This problem asks for the biaxial strain in the (001) plane that brings the mean nearest-neighbour distance of Ni3PtSiGe3 (Pm) to 2.3999 Å, within 0.0009 Å. Each run is a PBE calculation in SIESTA. A run may be performed at each of the settings -1.6, -0.8, 0, +0.8 and +1.6 %, but at no other setting.

The search begins at +1.6 %, where the result is 2.4032 Å. The result so far is too high, and since stretching a crystal usually moves its atoms apart, the setting 0 % is the appropriate next step. It gives 2.3950 Å. A straight line through the last two runs reaches the target at about +0.96 %. The nearest available setting is +0.8 %, which gives 2.3993 Å. This lies within the tolerance of the target value, and no further runs are needed.

For reference, all runs are collected in the following table in the sequence in which they were made.

```
strain (%)  mean nearest-neighbour distance (Å)
1.6                                      2.4032
0                                        2.3950
0.8                                      2.3993
```